Share of Hg replaced by Cd required for a target lattice parameter b in ZnHgS2 (Cm)

The share of Hg replaced by Cd at which ZnHgS2 (Cm) has a lattice parameter b of 11.9131 Å (tolerance 0.0020 Å) is determined from a series of Stillinger-Weber calculations with LAMMPS 22 Jul 2025. Calculations are available only at 0, 33.3, 66.7 and 100 %.

The search begins at 33.3 % with a result of 11.9463 Å.

The result lies above the target. To find out which way the value moves, a run at 100 % is made, giving 11.9142 Å.

This satisfies the tolerance for the target value 11.9131 Å, and the search ends after two runs.